Using PBE+D4 in VASP, I searched for the thickness of a film with (110) faces at which the calculated electron affinity of KCl (CsCl type) equals 1.313 eV to within 0.005 eV. The crystal structures were relaxed beforehand with PBE. Calculations can be carried out only at the following settings: 8.1, 10.8, 13.6 and 16.3 Å.

The first run, at 13.6 Å, gave 1.330 eV. With the result above the target and no direction yet known, I tried 16.3 Å next, which gave 1.310 eV. With this value inside the tolerance, I stopped the search after two runs in total.